At which share of Nb replaced by V does Ta3Nb3AsP5 (Cm) reach a mean nearest-neighbour distance of 2.519 Å, within 0.004 Å? We settle this with PBEsol calculations done in VASP. The available settings are 0, 33.3, 66.7 and 100 %, and any answer must come from this list.

The search begins at 100 %, with a result of 2.433 Å. The first run already used the setting at the end of the range, and its value came out too low. Only settings on one side remain, so the next run used 66.7 %, which gave 2.456 Å. The direction was right, but the step was too short. At 33.3 %, further along, the result is 2.472 Å. The last step went the right way but not far enough, so the next run is at 0 %, further on. It gives 2.517 Å. This result is inside the tolerance, so the search is complete.